The task is to find, among 8 films that contain cadmium, a crystal with an ionisation energy of 6.07 eV, within 0.02 eV. Candidates are calculated one after another with LDA in CP2K 2026.2. The calculations use structures that had previously been relaxed with PBE. Values of the band gap from earlier calculations are available for all candidates and are listed below.

| candidate | crystal structure | film | band gap (eV) |
|---|---|---|---|
| ZnCd3Se2S2(010) | Cm | 10.4 Å | 1.30 |
| CdSn2Te2Se(010) | P2_1/m | 6.6 Å | 0.45 |
| ZnCdSe2(11-20) | R3m | 8.4 Å | 1.43 |
| ZnCdSeS(11-20) | P3m1 | 8.2 Å | 1.68 |
| CdGeN2(11-20) | R3m | 8.4 Å | 0.20 |
| MgCd3O4(010) | Cm | 8.9 Å | 0.85 |
| Mg3Zn4Cd2O9(010) | – | 15 Å, Cd at the surface | 0.80 |
| ZnCdHgS3(11-20) | P3m1 | 4.1 Å | 1.87 |

For films that contain cadmium, earlier results indicate that a larger band gap mostly goes with a higher ionisation energy, and the choice of candidates is guided by this.

The first candidate is CdSn2Te2Se(010), and its ionisation energy comes out as 5.12 eV. This is too low, so a crystal with a larger band gap is chosen next: ZnCdHgS3(11-20), with a band gap of 1.87 eV. It gives 6.07 eV. The result falls within the tolerance, and the search among the crystals stops here after two runs.